Finding the share of N replaced by C that gives TaNb4N5 (Amm2) a chosen formation energy

For TaNb4N5 (Amm2), we search for the share of N replaced by C that brings the formation energy to −0.63 eV/atom, accepting any result within 0.05 eV/atom. All runs use PBE in GPAW 26.7.0. Runs are available at 0, 40, 60, 80 and 100 % and at no other settings.

The search opens with a run at 80 %, which gives −0.42 eV/atom.

That is above the target. To learn which way to go we need a second point, and at 40 % the result is −0.82 eV/atom.

From the last two results, a linear estimate places the target at roughly 59 %. The run at 60 %, the nearest available setting, yields −0.62 eV/atom.

The result is close enough to the target of −0.63 eV/atom, and no further runs are needed.